**Finding the pressure that gives GeTe (R3m) a chosen lattice parameter a**

The question is which pressure gives GeTe (R3m) a lattice parameter a of 4.165 Å, with a tolerance of 0.004 Å. Runs with r2SCAN in VASP 6.6.1 settle it. We can run the calculation only at 0, 1, 2, 3 and 4 GPa.

We start the search at 0 GPa, which gives 4.187 Å. The value so far is too high. Since pressure usually shortens the lattice parameters, the next run moves to 2 GPa, which gives 4.147 Å. From a linear estimate through the last two points, the target lies at about 1.1 GPa. At 1 GPa, the closest available setting, the calculation gives 4.167 Å. Here the result reaches the target of 4.165 Å within the tolerance, and the search ends.